Target: a density of states near the Fermi level of 0.106 states/eV per atom, within 0.020 states/eV per atom, among 10 crystals that contain oxygen. Method: LDA+U in GPAW 26.7.0, one candidate per run. Before these calculations, the crystal structures had been relaxed with PBE.

The mean atomic mass of each candidate is already known and is listed below.

```
candidate,structure,mean atomic mass (u)
MgPtO2,R-3m,63
FeRuSb2O6,R3,50
MnBiO3,R3m,62
SrMn2O3,Cmmm,41
LaCoSeO2,Pmm2,62
Sr2VInO6,P4/mmm,44
Sr2LuVO6,P4/mmm,50
VWO4,Cmmm,50
RuBiO3,R3m,72
Sr2VAlO6,P4/mmm,35
```

In earlier results for crystals that contain oxygen, those with a higher mean atomic mass mostly also had a higher density of states near the Fermi level. This trend is used to decide which candidate to try next.

We start with LaCoSeO2. Its density of states near the Fermi level comes out as 0.400 states/eV per atom.

Because the last result exceeds the target, FeRuSb2O6 is taken next for its lower mean atomic mass of 50 u. Its result is 0.490 states/eV per atom.

This runs against the rule of thumb: the result for FeRuSb2O6 lies further from the target. The mean atomic mass is therefore not the only thing that matters, and the search proceeds. Since the value is too high, the next crystal should have a lower mean atomic mass. The choice is Sr2VAlO6, at 35 u, and it yields 0.086 states/eV per atom.

With this the search is complete. This crystal meets the target of 0.106 states/eV per atom within the tolerance.